The aim is to identify, among 10 crystals of space group R-3m that contain oxygen, one with a volume per atom of 10.338 Å³ (within 0.300 Å³), calculating candidates one after another with PET-OMat-S+D3(BJ) in UPET.

The table that follows gives the mean atomic mass of each candidate, known in advance.

| candidate | mean atomic mass (u) |
|---|---|
| GaAgO2 | 52.4 |
| BaNb2Bi2O11 | 57.3 |
| NaCoO2 | 28.5 |
| Zn2AlGa3O8 | 35.4 |
| Ga3NO3 | 38.7 |
| BaNb2V2O11 | 37.6 |
| NaRuO2 | 39.0 |
| B6O | 11.6 |
| AlAgO2 | 41.7 |
| InAgO2 | 63.7 |

In earlier results for crystals of space group R-3m that contain oxygen, a higher mean atomic mass usually came with a larger volume per atom. Candidates were selected with this in mind.

For NaCoO2, the first candidate, the result is 9.333 Å³.

Below target. Next is Zn2AlGa3O8, chosen for its higher mean atomic mass (35.4 u), with the result 10.355 Å³.

This crystal is therefore the one sought, and the search ends here.